Share of Sr replaced by Ca as a control parameter for the mean nearest-neighbour distance of K2Ba3Sr3 (R3m)

The aim was to identify the share of Sr replaced by Ca at which K2Ba3Sr3 (R3m) has a mean nearest-neighbour distance of 4.1015 Å, within 0.0100 Å. To this end, PBE calculations were carried out with VASP. No runs are possible at settings other than 0, 33.3, 66.7 and 100 %.

A first run at 0 % gave 4.3038 Å. The first run sat at the edge of the available settings and exceeded the target. The search therefore moved inward to 66.7 %, where the result was 4.2048 Å.

Since the previous change was insufficient though correct in direction, the next run was made further on, at 100 %, yielding 4.1002 Å. This is within the tolerance, and the search was therefore ended.